## Searching among crystals that contain lithium for a chosen minimum direct gap

This search asks which of 15 crystals that contain lithium reaches a minimum direct gap of 2.344 eV, with a tolerance of 0.100 eV. The calculations use PBEsol in Quantum ESPRESSO 7.5 and treat the candidates one by one.

The table below lists the mean nearest-neighbour distance of all candidates, taken from calculations done earlier.

```
candidate     structure  mean nearest-neighbour distance (Å)
Li2TaNbO6            C2                                1.978
Li4VInO6             Cm                                1.808
Li3SbO4           P-43n                                1.955
LiMgAlF6           P312                                1.860
Li4IN              R-3m                                2.149
Li3P             P6/mmm                                2.440
Li4SO             P-43m                                1.845
NaLi2As         Heusler                                2.763
LiYTe2             R-3m                                3.000
Li3As            P6/mmm                                2.517
Li3Bi          P6_3/mmc                                2.742
LiScS2             R-3m                                2.571
LiGaC      half-Heusler                                2.136
Li6InAuS4           R-3                                2.377
Li2ZrO3            C2/c                                2.075
```

We can let earlier results guide the search. Among crystals that contain lithium, those with a larger mean nearest-neighbour distance have mostly shown a smaller minimum direct gap.

To get started, we calculate Li6InAuS4 and obtain 1.415 eV. To bring the value up toward the target, we pick a crystal with a smaller mean nearest-neighbour distance, namely Li4IN with 2.149 Å. It yields 1.912 eV. A linear estimate from the last two results gives a mean nearest-neighbour distance of about 1.951 Å. The closest remaining candidate is Li3SbO4, at 1.955 Å. The result is 2.352 eV. So this is the crystal we were looking for, with a result close enough to 2.344 eV. The search took three runs.